**FeNi2MoP2 (Amm2): setting the maximum atomic spin moment by biaxial strain in the (001) plane**

We want to know at what biaxial strain in the (001) plane the maximum atomic spin moment of FeNi2MoP2 (Amm2) comes to 1.970 μB, give or take 0.020 μB. To find out, we run PBEsol in VASP. The available settings are -2, -1, 0, +1 and +2 %. Nothing in between can be computed.

We start at 0 % and get 1.805 μB. We are below the target and do not yet know which way to go, so we also run at -2 %. That gives 1.562 μB. Drawing a straight line through the last two results, the target lies near +1.4 %. The nearest available setting, +1 %, gives 1.897 μB. A linear estimate from the last two runs points to about +1.7 %. We take +2 %, the closest available setting, and get 1.976 μB. This is within the tolerance of the target, so the search stops here.